The question addressed was at which biaxial strain in the (0001) plane the mean nearest-neighbour distance of AlBiO3 (R3c) attains 1.950 Å, within 0.001 Å. It was answered by PET-OMAD-S+D3(BJ) calculations performed with UPET 0.3.1. Only the settings -2.25, -1.5, -0.75 and 0 % can be used for the runs.

At 0 %, a value of 1.969 Å was obtained in the first run. So far the result is too high. It is known that stretching a crystal usually moves its atoms apart. Accordingly, -1.5 % is chosen as the next setting, and 1.956 Å is obtained. The last two results, joined by a straight line, place the target at about -2.19 %. At -2.25 %, the nearest setting available, 1.950 Å was obtained. The tolerance is met, and the search is concluded with three runs in total.

The complete sequence of runs is given in the following table.

```
strain (%)  mean nearest-neighbour distance (Å)
0                                         1.969
-1.5                                      1.956
-2.25                                     1.950
```